# Crystals that contain molybdenum with a given density

Which of 10 crystals that contain molybdenum has a density of 7.192 g/cm³, within 0.300 g/cm³? The density is calculated for one candidate at a time with LDA in SIESTA 5.4.2.

Each candidate's mean atomic mass, known in advance, is given below.

| candidate | mean atomic mass (u) |
|---|---|
| Mo4SeS7 (Pm) | 57.3 |
| ReMo3Se3S5 (Pm) | 72.6 |
| CoPdMo2Si2 (R-3m) | 68.9 |
| AlMoN2 (P-3m1) | 37.7 |
| NbW2MoSe8 (Pmm2) | 99.0 |
| Mo3SiC2 (P6_3/mmc) | 56.7 |
| BaMoO3 (cubic perovskite) | 56.3 |
| NiPtMo (Imm2) | 116.6 |
| CuMo (WC type) | 79.7 |
| W3Mo (P2/m) | 161.9 |

In earlier results for crystals that contain molybdenum, those with a higher mean atomic mass mostly showed a higher density. Candidates are chosen with this in mind.

Starting with NbW2MoSe8, the result is 8.258 g/cm³.

Too high, so the search turns to a lower mean atomic mass, choosing CuMo (79.7 u), which gives 9.955 g/cm³.

Against the rule of thumb, CuMo lies further from the target, a sign that mean atomic mass is not all that counts. To lower the result, BaMoO3, with a lower mean atomic mass of 56.3 u, is calculated next: 7.348 g/cm³.

The search ends here, as this crystal fulfils the requirement.